The minimum direct gap of crystals that contain magnesium and the search for a set value

Which of 10 crystals that contain magnesium has a minimum direct gap of 3.67 eV, within 0.20 eV? We calculate the minimum direct gap with LDA in Quantum ESPRESSO 7.5, one candidate at a time.

Earlier calculations give the formation energy of each candidate:

| candidate | formation energy (eV/atom) |
|---|---|
| MgGaInO4 (R3m) | -2.3429 |
| MgGeN2 (P3m1) | -0.6712 |
| Mg3Cd5O8 (Pm) | -1.8015 |
| Mg4HgO5 (Immm) | -2.4441 |
| MgPbSe2 (R3m) | -0.6990 |
| MgZn2O3 (C2/m) | -2.0859 |
| Mg2CdHg2Te3S2 (Cm) | -0.5576 |
| MgSiO3 (R-3) | -3.1574 |
| MgS (NiAs type) | -1.5713 |
| Li6MgCl8 (Fm-3m) | -2.0498 |

Among crystals that contain magnesium, earlier results link formation energy and minimum direct gap: those with a higher formation energy mostly have a smaller minimum direct gap. This helps us pick.

We start with Li6MgCl8. The result is 6.05 eV.

Above the target. Next candidate: MgPbSe2, with a higher formation energy of -0.6990 eV/atom. Result: 1.52 eV.

From a straight line through the two most recent points, a formation energy of about -1.3401 eV/atom is expected to meet the target. Among those left, MgS (-1.5713 eV/atom) is nearest, and its result is 3.63 eV.

This crystal meets the target of 3.67 eV. The search ends after three runs.